### Lattice parameter c of In4BiSb3 (I4mm) as a function of pressure

MACE-MPA-0 calculations in MACE locate the pressure that gives In4BiSb3 (I4mm) a lattice parameter c of 9.5843 Å, within 0.0300 Å. The available runs cover 0, 0.5, 1, 1.5 and 2 GPa and no settings in between.

The first run, at 0 GPa, gives 10.1818 Å. The current result is too high, and pressure usually shortens the lattice parameters. The search therefore tries 0.5 GPa next and obtains 9.9595 Å. A straight line through the last two runs reaches the target at about 1.34 GPa. The nearest available setting is 1.5 GPa, which gives 9.6968 Å. The linear estimate from the last two runs puts the target near 1.93 GPa. We run the closest setting, 2 GPa, and get 9.5877 Å. This is close enough to 9.5843 Å to meet the tolerance, so no further runs follow.

For reference, the table lists each run described above in order of execution.

| pressure (GPa) | c (Å) |
|---|---|
| 0 | 10.1818 |
| 0.5 | 9.9595 |
| 1.5 | 9.6968 |
| 2 | 9.5877 |